### Search over biaxial strain in the (0001) plane for a wanted minimum direct gap of WS2 (P6_3/mmc)

Sought: the biaxial strain in the (0001) plane at which WS2 (P6_3/mmc) has a minimum direct gap of 1.91 eV, within 0.01 eV. Calculations with vdW-DF3-opt2 in Quantum ESPRESSO 7.5. Runs are possible only at -0.75, 0, +0.75 and +1.5 %.

Starting at 0 %, the result is 1.80 eV. The value is too low, and the direction is not yet known. A second run at +0.75 % gives 1.70 eV. The last two runs, joined by a straight line, put the target near -0.82 %. At -0.75 %, the closest setting available: 1.91 eV. That matches 1.91 eV within tolerance, and the search stops here, after three runs.